Screening of crystals that contain germanium for effective electron mass

Among 12 crystals that contain germanium, a crystal is sought whose effective electron mass equals 0.200 mₑ, within 0.020 mₑ. Each candidate is calculated in turn with PBE+D3(BJ) in GPAW 26.7.0.

Earlier calculations give the band gap of each candidate, as listed below.

| candidate | structure | band gap (eV) |
|---|---|---|
| GeSn3S8 | I-42m | 0.9 |
| BaGeCO | P3m1 | 0.4 |
| GeS2 | P4_2/nmc | 1.0 |
| SiGe3C2O4 | C2 | 1.7 |
| ZnGeBr6 | R3 | 1.3 |
| Ge2CO2 | I-4m2 | 1.4 |
| Si3GeC2O4 | C2 | 2.3 |
| SiGeCO2 | C222_1 | 2.1 |
| GeSn3Se4S4 | P3m1 | 0.5 |
| ZrHfGe2O8 | Pmm2 | 1.1 |
| Si2GePb3Cl18 | R32 | 2.2 |
| GeSnSeS3 | Pm | 0.5 |

For crystals that contain germanium, earlier results indicate that the effective electron mass is mostly larger where the band gap is larger. This trend guides the choice. The first candidate is SiGeCO2, with a calculated effective electron mass of 0.514 mₑ. This is too high, so a crystal with a smaller band gap comes next: SiGe3C2O4, whose band gap is 1.7 eV. It gives 0.374 mₑ. A straight line through the last two results places the target at a band gap of about 1.2 eV. Of the remaining candidates, ZrHfGe2O8 comes closest (1.1 eV), and it gives 0.269 mₑ. Since the result exceeds the target, the next candidate is GeSn3S8, with a smaller band gap of 0.9 eV. Its result is 0.188 mₑ. This crystal is therefore the one sought, and the search ends.